Aim of this series: the share of P replaced by Sb giving GaInP2 (R3m) a mean nearest-neighbour distance of 2.622 Å within 0.020 Å, found from runs with PBE in the unnamed plane-wave code. Only the settings 0, 25, 50, 75 and 100 % were available for runs.

Run 1 was made at 25 % and gave 2.475 Å.

Too low. With only one point the direction was not known, so a second run followed at 50 %, giving 2.512 Å.

Still short of the target after a step in the right direction, so the setting was moved on to 75 %. Result: 2.627 Å.

The result lay within the tolerance, so the search stopped there.

By interpolation between the runs, the setting for exactly 2.622 Å was about 73.9 %.